Using VASP with PBEsol, we search for the biaxial strain in its plane that brings the mean nearest-neighbour distance of HfPt3Se8 (single layer) to 2.5210 Å within 0.0006 Å. The accessible settings are restricted to 0, +0.8, +1.6 and +2.4 %.

We begin at 0 % and obtain 2.5168 Å.
The current value is too low, and stretching a crystal usually moves its atoms apart. The search therefore moves to +1.6 %, with 2.5245 Å.
The last two results, joined by a straight line, meet the target near +0.87 %. At +0.8 %, the closest available setting, the value is 2.5206 Å.
This meets the target of 2.5210 Å within tolerance, ending the search after three runs.

The following table collects all runs above, in order of execution.

```
strain (%)	mean nearest-neighbour distance (Å)
0	2.5168
1.6	2.5245
0.8	2.5206
```